The aim here is to find the biaxial strain in the (11-20) plane at which Si2Ge3Sn (P3m1) has a volume per atom of 23.7 Å³ to within 0.1 Å³. We address this with PBE in GPAW 26.7.0. Runs are available at -2.4, -1.6, -0.8 and 0 % and at no other settings.

The first run, at 0 %, gives 24.5 Å³. The value so far is too high. Since stretching a crystal usually gives it more volume, the next run moved to -0.8 %, which gave 24.2 Å³. From a straight line through the last pair of results, the target should be reached near -2.13 %. The nearest setting available to us is -2.4 %, and it yields 23.7 Å³. This is close enough to 23.7 Å³ to satisfy the tolerance, and the search stops at this point.

All of the runs described above are summarised in the following table, in chronological order.

```
strain (%)  volume per atom (Å³)
0                           24.5
-0.8                        24.2
-2.4                        23.7
```